The aim is to find the thickness of a film with (110) faces that brings the work function of CoSi2 (P4/mmm) to 4.858 eV within 0.007 eV, using PBEsol calculations performed in GPAW. The available runs are restricted to the settings 3.8, 5.7, 7.6 and 9.5 Å.

A first calculation at 7.6 Å gives 4.787 eV.

The value is too low, but one run alone does not indicate the direction of change, so a second run follows at 3.8 Å, giving 4.905 eV.

The target lies between the results at 3.8 Å and 7.6 Å, so the next run is at 5.7 Å, between the two. It gives 4.855 eV.

This meets the target within the tolerance, and the search is concluded.